The question here is simple: which share of Al replaced by In gives AlF3 (ReO3 type) a lattice parameter c of 6.67 Å, to within 0.05 Å? We answer it step by step with PBEsol calculations in VASP 6.6.1. We are limited to a fixed set of settings here, namely 0, 33.3, 66.7 and 100 %, so no other values can be chosen.

Starting at 100 %, we obtain 7.18 Å. Our first run sat at one end of the range of settings, and the value it gave was too high. The only way forward is towards the other end, so we try 66.7 % next and obtain 6.92 Å. Using a linear estimate based on the last two runs, the target should lie at about 35 %. We try 33.3 %, the nearest available setting, which gives 6.65 Å. The result is close enough to the target value of 6.67 Å, so no further runs are needed.